# Searching crystals that contain antimony for a target density

Using CP2K at the PBE+D4 level, we looked for a crystal among 13 crystals that contain antimony whose density is 5.193 g/cm³, within 0.100 g/cm³, one calculation at a time. For all candidates the mean atomic mass is already available:

```
candidate     structure  mean atomic mass (u)
InSb        zinc blende                 118.3
Ga6Sb3AsP2         Pmm2                  76.7
GaInSbN              Pm                  80.1
K5Sr2Sb3         I4/mmm                  73.6
AlInSbN            P3m1                  69.4
In2SbAs              P1                 106.6
In2B5Sb5P2           Cm                  68.2
Cu2BiSbTe4       P2_1/m                 121.0
InSbSe3             R3m                  94.7
Rb2CuSbBr6        P-3m1                  83.6
GaInSbP              Pm                  84.3
GaSbTeSe2           R3m                  95.4
Bi3SbTe6             Cm                 151.4
```

Going by earlier results for crystals that contain antimony, candidates with a higher mean atomic mass should mostly have a higher density, so the choice is made on that basis.

The first candidate is In2SbAs, with a density of 5.539 g/cm³. Too high. A lower mean atomic mass should help, so GaSbTeSe2 (95.4 u) comes next, giving 6.258 g/cm³. For GaSbTeSe2 the value went the wrong way despite the rule of thumb, which shows that the mean atomic mass does not decide everything. We carried on. Since the value is too high, we look for a lower mean atomic mass. K5Sr2Sb3 has 73.6 u. It gives 2.913 g/cm³. A straight line through the last two results puts the target at a mean atomic mass of about 88.5 u. Of those left, GaInSbP comes nearest (84.3 u), and it gives 5.147 g/cm³. This crystal matches the target of 5.193 g/cm³, and the search stops.